For 12 crystals of space group I4/mmm, WC calculations in SIESTA determine the maximum zone-centre phonon frequency without LO shift one crystal at a time until one matches 751.79 cm⁻¹ within 60.00 cm⁻¹. Earlier calculations give the volume per atom of each candidate, listed below.

| candidate | volume per atom (Å³) |
|---|---|
| LaC2 | 16.58 |
| Zr2N2O | 17.69 |
| MgC2 | 12.00 |
| HfAu2 | 18.01 |
| Pb3Te2Se | 32.39 |
| Li2As2C | 26.78 |
| Ti2N2O | 14.06 |
| Cd2SiO4 | 10.55 |
| BaLi2Se2 | 22.73 |
| Nb2S5 | 34.04 |
| BaHg2As2 | 24.99 |
| BaAu2Se2 | 24.05 |

In earlier results, crystals of space group I4/mmm whose volume per atom is larger mostly show a maximum zone-centre phonon frequency without LO shift that is lower. The choice of candidates relies on this.

Pb3Te2Se comes first and gives a maximum zone-centre phonon frequency without LO shift of 118.05 cm⁻¹. The result falls short of the target. We pick BaAu2Se2, with a smaller volume per atom of 24.05 Å³, and obtain 157.92 cm⁻¹. That is too low, so the next candidate has a smaller volume per atom: Zr2N2O, at 17.69 Å³. It gives 763.30 cm⁻¹. With this result inside the tolerance, the search is complete.